At which biaxial strain in the (010) plane does the in-plane stress of Al3B5As8 (Cm) come to -5.24 GPa, within 0.50 GPa? Calculations with r2SCAN, run in VASP 6.6.1, are used to find out. Calculations are available only at -2, -1, +1 and +2 %.

The search begins at +2 %, which gives 4.05 GPa. At this stage the result is too high. It is known that more stretching needs more tensile stress, so the search moved to -1 %, which gave -2.41 GPa. A linear estimate from the last two runs puts the target at roughly -2.3 %. The closest setting available is -2 %, and it gives -4.95 GPa. This lies within the tolerance, so the search ends here.

Below is the full set of runs, listed in the order performed.

```
strain (%)  in-plane stress (GPa)
2                            4.05
-1                          -2.41
-2                          -4.95
```